### Screening crystals of space group C2/m for a target value of the mean nearest-neighbour distance

Among 9 crystals of space group C2/m, one is sought whose mean nearest-neighbour distance equals 2.1457 Å within 0.0200 Å. The candidates are calculated one after the other with PBEsol in GPAW. The table below lists the mean atomic mass of each candidate, which is already known.

| candidate | mean atomic mass (u) |
|---|---|
| Ge7C | 65.05 |
| MnZnSe2 | 69.56 |
| TiNb4N5 | 48.95 |
| NbTe2 | 116.04 |
| Si2GeSnO8 | 31.29 |
| Ge4SnSe4S | 75.72 |
| Hf3Ti2WN6 | 74.92 |
| Mn2Au5 | 156.39 |
| Hf4TiC5 | 82.19 |

Since earlier results for crystals of space group C2/m show that a higher mean atomic mass mostly accompanies a larger mean nearest-neighbour distance, this relation serves as a guide in choosing among the candidates.

1. Starting with Mn2Au5, the calculated mean nearest-neighbour distance is 2.7875 Å.
2. The result lies above the target. The next choice is therefore Hf4TiC5, whose mean atomic mass of 82.19 u is lower. Its result is 2.2554 Å.
3. The last two results suggest, by a linear estimate, a mean atomic mass of about 66.89 u. Ge7C is closest among those left, at 65.05 u. It yields 2.1800 Å.
4. A straight line through the last two results puts the target at a mean atomic mass of about 57.25 u. Of the crystals left, TiNb4N5 comes nearest, with 48.95 u. It gives 2.1401 Å.

The result matches the target of 2.1457 Å within the tolerance, so this crystal is the one looked for, found after four runs.